At which strain along [010] under uniaxial stress does the transverse strain of GeSnO4 (Cmmm) reach −0.096 %, to within 0.030 %? Calculations with LDA in CP2K answer the question. The available runs cover -3, -1.5, +1.5 and +3 % and nothing in between.

Starting from −3 %, the calculation gives 0.298 %. So far the result is too high, and a crystal that is stretched in one direction usually shrinks across it. That points the search toward −1.5 %, where the value becomes 0.138 %. Treating the change between the last two runs as linear, we expect the target near +0.7 %. The run at +1.5 %, the nearest available, gives −0.113 %. The value meets the target of −0.096 % within the tolerance. The search is complete after three runs.